We want to find the pressure at which LaYMgO4 (I4mm) has a mean nearest-neighbour distance of 2.0602 Å, within 0.0009 Å. The runs are done with WC, using Quantum ESPRESSO 7.5. We should keep in mind that runs can only be made at the following settings: 0, 2, 4 and 6 GPa.

We begin at 6 GPa and obtain 2.0493 Å. The value so far is too low. Since pressure usually brings the atoms closer together, the next setting should lie on the side this indicates, and so we take 2 GPa, which gives 2.0605 Å.

That meets the tolerance, and we can stop after two runs. If we interpolate between the runs, the value of exactly 2.0602 Å falls near 2.11 GPa.